### Ge2SeS (Pm): solving for the biaxial strain in the (001) plane at a wanted volume per atom

The aim is the biaxial strain in the (001) plane at which Ge2SeS (Pm) has a volume per atom of 23.4 Å³ (tolerance 0.1 Å³). Runs were done with r2SCAN+rVV10 in VASP 6.6.1. There are no runs outside 0, +1, +2 and +3 %, so intermediate settings cannot be checked.

I began at 0 % and got 22.4 Å³. Current result: too low. Stretching a crystal usually gives it more volume, so the correction points one way, and +1 % is the next run. It gives 22.8 Å³.

That step went the right way but not far enough, so next is +2 %: 23.1 Å³. The last two runs, joined by a straight line, reach the target at roughly +3.0 %. At +3 %, the nearest possible setting, the result is 23.4 Å³. That is close enough to 23.4 Å³ to be within the tolerance, so no further runs are needed.